## Screening crystals that contain tantalum by Debye temperature

Which of 13 crystals that contain tantalum has a Debye temperature of 499.46 K, within 10.00 K? We answer this by calculating the Debye temperature with PBE in the unnamed plane-wave code, one candidate after the other.

The following table gives the volume per atom for each candidate, as obtained in earlier calculations.

```
candidate           volume per atom (Å³)
SrCaTa2O6 (P4/mmm)                  13.2
Ta2NbC3 (P-3m1)                     11.2
TaN (rock salt)                     10.8
YTaGa6 (I4mm)                       17.9
TaAlRu2 (P4/mmm)                    14.8
Ta2AsP (Pc)                         16.7
TaW6Mo (R-3m)                       16.3
Ba2TaAlO6 (Fm-3m)                   12.9
TaNb3P4 (C2)                        16.0
TaAgO3 (Fd-3m)                      14.6
LuScTaNbO8 (P2)                     12.3
Ta3Mo (Fm-3m)                       17.5
TaAgS3 (R3c)                        20.7
```

To choose the next candidate, the workflow relies on earlier results for crystals that contain tantalum: in these, a larger volume per atom mostly comes with a lower Debye temperature.

1. For the first candidate, TaAgO3, the calculation gives 377.89 K.
2. That is too low, so the next candidate has a smaller volume per atom: Ta2NbC3, with 11.2 Å³. It gives 613.43 K.
3. A linear estimate based on the last two results points to a volume per atom of about 12.8 Å³. The nearest candidate still available is Ba2TaAlO6, with 12.9 Å³. It gives 499.45 K.

Its result is within the tolerance, so the search stops here with this crystal as the answer.